Which of these 12 crystals of four elements has a transverse speed of sound of 2.703 km/s, within 0.030 km/s? To find out, we calculate the transverse speed of sound candidate by candidate, with PET-OMat-S in UPET 0.3.1.

The table below lists the mean atomic mass of each candidate, which is already known.

| candidate | mean atomic mass (u) |
|---|---|
| ZrHfPd2Sn2 (P-4m2) | 120.00 |
| AlGa3Sb2As2 (Fmm2) | 78.69 |
| HfCoNiSi2 (I-4m2) | 70.46 |
| LiLaCdAs2 (Pmmm) | 81.62 |
| ZrMnCrOs (I-4m2) | 97.10 |
| Li2InBS4 (I-4) | 33.47 |
| TiMoCN (R3m) | 42.46 |
| VGaPb2O6 (P4/mmm) | 63.11 |
| Ca3Ag3AsP2 (P-62c) | 64.52 |
| CeFeCoP2 (I-4m2) | 63.37 |
| PdPtSiGe (Pm) | 100.55 |
| TiTaNb2Co4 (Amm2) | 81.30 |

In earlier results for crystals of four elements, crystals whose mean atomic mass is higher mostly have a transverse speed of sound that is lower. This gives us a reasonable order in which to try the candidates. Our starting candidate is PdPtSiGe. Its transverse speed of sound turns out to be 2.198 km/s. That lies below the target, so we look for a lower mean atomic mass. The choice is TiTaNb2Co4, whose mean atomic mass is 81.30 u, and the result is 2.328 km/s. This is too low, so we turn to a crystal with a lower mean atomic mass: Ca3Ag3AsP2, whose mean atomic mass is 64.52 u. It gives 2.712 km/s. That matches the target of 2.703 km/s, so this is the crystal we wanted, and the search is complete after three runs.